# Screening crystals of space group R3m by minimum optical phonon frequency

Which of 12 crystals of space group R3m has a minimum optical phonon frequency of 77 cm⁻¹, within 4 cm⁻¹? We calculate the minimum optical phonon frequency with r2SCAN+D3(BJ) in VASP 6.6.1, one candidate after another.

Previous calculations already determine the volume per atom for every candidate, which the table summarises.

| candidate | volume per atom (Å³) |
|---|---|
| Al4AsP3 | 20.790 |
| InSe | 29.530 |
| NbTe2 | 26.789 |
| GaInS2 | 23.853 |
| BiSbTe3 | 33.817 |
| Al2SeS | 23.210 |
| NbSe2 | 21.974 |
| BiSbS3 | 25.127 |
| GaSe | 24.466 |
| In2TeSe | 32.629 |
| BiSbSe3 | 27.999 |
| MoTeS | 21.061 |

For crystals of space group R3m, earlier results link a larger volume per atom to a mostly lower minimum optical phonon frequency, and the search relies on this link. The search starts at GaSe, whose minimum optical phonon frequency is 59 cm⁻¹. The value falls short of the target, so we move to NbSe2, whose volume per atom of 21.974 Å³ is smaller. It gives 135 cm⁻¹. The last two results, joined by a straight line, point to a volume per atom of about 23.876 Å³. Among the candidates left, GaInS2 with 23.853 Å³ is nearest, and its result is 68 cm⁻¹. A linear estimate from the last two results places the target near a volume per atom of 23.601 Å³. The nearest remaining candidate is Al2SeS (23.210 Å³), which yields 80 cm⁻¹. This crystal meets the target of 77 cm⁻¹, and the search stops.